Calculations with PBE in VASP were used to determine the biaxial strain in the (0001) plane at which Zr3Hf2TaN6 (P3m1) attains a volume per atom of 11.448 Å³, within 0.040 Å³. Only the settings -4.5, -3, -1.5 and 0 % are accessible in the present set of runs.

The first run, at -4.5 %, gives 10.961 Å³. At this stage the result was too low. It is known that stretching a crystal usually gives it more volume, so -1.5 % was chosen next, giving 11.466 Å³. No further settings were tried, as this value falls within the tolerance. The search thus required two runs. The interpolated setting for exactly 11.448 Å³ is about -1.61 %.